Finding the strain along [1-100] under uniaxial stress that gives SiGe3O8 (R-3) the wanted band gap

At which strain along [1-100] under uniaxial stress does the band gap of SiGe3O8 (R-3) reach 1.538 eV, within 0.007 eV? I answer this question with PBEsol calculations in GPAW. I can only run the calculation at the following settings: -1.6, -0.8, 0, +0.8 and +1.6 %.

At 0 % the calculation gives 1.606 eV.

That is too high, and a single run does not tell me which way to go, so I make a second run at -0.8 %. It gives 1.610 eV.

The last step went the wrong way, so I try +0.8 %, on the other side. It gives 1.538 eV.

That is close enough to the target of 1.538 eV, and I stop after three runs.